The question was at which shear strain between [1-100] and [11-20] the mean nearest-neighbour distance of Al (hcp) reached 2.7846 Å, within 0.0030 Å. We answered it with PBEsol calculations in the unnamed plane-wave code. Runs were possible only at 0, +1.5, +3 and +4.5 %.

A first run at 0 % came out at 2.8402 Å.

The first run had used the setting at one end of the range. Its result was too high. Only settings on one side were left. The next was +3 %. It gave 2.8036 Å.

A linear estimate put the target at about +4.6 %. The next run used +4.5 %, the nearest setting. Result: 2.7853 Å.

This lay within the tolerance of the target, so we stopped.